**TiCo3 (Cu3Au type): reaching a target strain normal to the plane by varying the biaxial strain in the (110) plane**

The strain normal to the plane of TiCo3 (Cu3Au type) depends on the biaxial strain in the (110) plane. Which biaxial strain in the (110) plane gives 2.47 %, within 0.20 %? PET-OMat-S calculations in UPET 0.3.1 are used to find out. Runs are available only at -3, -1.5, +1.5 and +3 %.

The search starts at -1.5 %. The result is 1.05 %.
The value is too low, and a crystal that is stretched in a plane usually gets thinner across it. So -3 % comes next. It gives 2.34 %.
This meets the target. At -3 % the value is 2.34 %. The search took two runs.